For MoSeS (single layer), the biaxial strain in its plane is sought that gives a film height of 3.377 Å to within 0.007 Å. Each setting is evaluated with GFN1-xTB in tblite. Because the runs were restricted to -3, -1.5, 0, +1.5 and +3 %, intermediate settings are not considered here.

A first calculation is made at −3 % and gives 3.479 Å. Because the opening run at the extreme end of the range already produced a value above the target, the search could move in one direction only. At −1.5 % the result was 3.441 Å. A linear estimate based on the last two results gives about +1.0 %. At +1.5 %, the nearest available setting, the value is 3.374 Å. With this value inside the tolerance, no further runs are needed.